## Ti2CN (P4/mmm): solving for the biaxial strain in the (001) plane at a given mean nearest-neighbour distance

We want the biaxial strain in the (001) plane at which Ti2CN (P4/mmm) has a mean nearest-neighbour distance of 2.118 Å, to within 0.001 Å. The runs use PBEsol in Quantum ESPRESSO. The available settings are 0, +1, +2 and +3 %. There are no runs at any other setting.

First run, at 0 %: 2.122 Å. We started at one end of the settings and landed too high. So the search continues on the only side left, with +1 %, giving 2.116 Å. So the target of 2.118 Å is bracketed by the neighbours 0 % and +1 %, yet both fall outside the tolerance. That ends the search with no setting found. +1 % is closest, giving 2.116 Å. On a straight line between the two, the target would sit at about +0.7 %.